The question here is which of 10 crystals of space group Imma has a density of 8.721 g/cm³, within 0.200 g/cm³. The density is calculated for one candidate at a time with r2SCAN in the unnamed code.

The following table gives the known mean atomic mass of every candidate.

```
candidate  mean atomic mass (u)
NbCrMo                     80.3
ScZnAlO4                   28.8
CoNi3Si8                   38.3
ZnCdGeS4                   54.1
ZnAlGaO4                   32.3
BaTi2SnO7                  42.2
TaCoCu                    101.1
LiTaTeO6                   45.7
SnSeS                      76.6
BaPbO3                     78.5
```

Earlier results for crystals of space group Imma show that those with a higher mean atomic mass mostly have a higher density. This guides the choice among the candidates.

1. For BaTi2SnO7, the first candidate, the density comes out as 5.630 g/cm³.
2. Too low a result points to a higher mean atomic mass, and SnSeS, at 76.6 u, is calculated next, yielding 4.998 g/cm³.
3. Against the rule of thumb, SnSeS lands further from the target, which shows that mean atomic mass alone does not decide the outcome. The search goes on. Since the value is too low, a crystal with a higher mean atomic mass is chosen next. This is TaCoCu, with 101.1 u, and it gives 13.077 g/cm³.
4. Linear estimation from the last two results gives a mean atomic mass of about 87.9 u. Of the remaining crystals, NbCrMo, at 80.3 u, lies nearest, and it yields 8.623 g/cm³.

Here the tolerance is met, and this crystal is the one that was looked for.